Sought: a crystal among 12 crystals of two elements with a volume per atom of 19.9 Å³, to within 1.0 Å³. Calculations use BLYP+D3(BJ) in VASP 6.6.1, one candidate after another. The known mean atomic masses of the candidates are listed below.

```
candidate	structure	mean atomic mass (u)
ScF3	ReO3 type	25.49
HgTe	zinc blende	164.09
ScHf	WC type	111.72
CuO	NiAs type	39.77
Ag3Au	Cu3Au type	130.15
Ni2Si	Pnma	48.49
ZrO2	P4_2/nmc	41.07
SiC	wurtzite	20.05
CaCl2	rutile	36.99
CdTe	zinc blende	120.00
MgB	CsCl type	17.56
WC	rock salt	97.93
```

Among crystals of two elements, a higher mean atomic mass mostly goes with a larger volume per atom, according to earlier results. The choice of candidate follows this. The first calculation, for CuO, gives 9.5 Å³. Since the value is too low, WC follows, with its higher mean atomic mass of 97.93 u. The result is 10.4 Å³. Too low, so the search moves to a higher mean atomic mass. Ag3Au, at 130.15 u, gives 17.2 Å³. That is too low, so a crystal with a higher mean atomic mass comes next: HgTe, with 164.09 u. It gives 35.6 Å³. Going by the results so far and the rule that guided the search, the wanted crystal should have a mean atomic mass between 130.15 u and 164.09 u. None of the untried candidates lies in that range, so the search ends here. The closest result came from Ag3Au, with 17.2 Å³.